**Search over biaxial strain in the (0001) plane for a target density in Ga2SeS (P6_3mc)**

At which biaxial strain in the (0001) plane does the density of Ga2SeS (P6_3mc) come to 4.651 g/cm³, within 0.005 g/cm³? This is determined by calculations with PET-MAD-S 1.6+D3(BJ) in UPET. Only -1.5, -1, -0.5 and 0 % are available as settings for the runs.

Run 1 at 0 %: 4.544 g/cm³. The result so far is too low, and stretching a crystal usually lowers its density. On that basis the search continues with −1 %, which returns 4.614 g/cm³. Fitting a straight line to the last two results puts the target near −1.53 %. A run at −1.5 %, the nearest available setting, yields 4.651 g/cm³. This is within tolerance of the target, and the search ends.